# Which of the crystals of space group R3m has the estimated Vickers hardness we want

The question is which of 11 crystals of space group R3m has an estimated Vickers hardness of 4.48 GPa, within 0.20 GPa. I calculated the estimated Vickers hardness for one candidate at a time, with PET-MAD-S 1.6 in UPET 0.3.1. Here is the bulk modulus of each candidate, taken from earlier calculations.

```
candidate   bulk modulus (GPa)
GaIn4As2P3               62.18
In5SbAsP3                57.85
B5SbAsP3                149.15
In4B3P7                  84.74
In5Sb2As2P               51.04
InBSbAs                  66.12
Al5SbAsP3                70.27
AlIn3Sb3As               47.88
GaBSbAs                  80.89
Ga5SbAsP3                67.92
Al3In4P7                 70.73
```

Earlier results for crystals of space group R3m show that those with a higher bulk modulus mostly have a higher estimated Vickers hardness. I used that to choose among the candidates.

1. AlIn3Sb3As came first. Its estimated Vickers hardness is 3.36 GPa.
2. Too low, so I picked In5SbAsP3, whose bulk modulus is higher at 57.85 GPa. Its result is 3.93 GPa.
3. A straight line through the last two results puts the target at a bulk modulus of about 67.47 GPa. Ga5SbAsP3 comes nearest among those left, at 67.92 GPa. It gives 6.38 GPa.
4. From the last two runs, a linear estimate gives a bulk modulus of roughly 60.11 GPa. GaIn4As2P3 has 62.18 GPa, the nearest of those left. The result is 4.54 GPa.

This is the one. The search among the crystals stops here.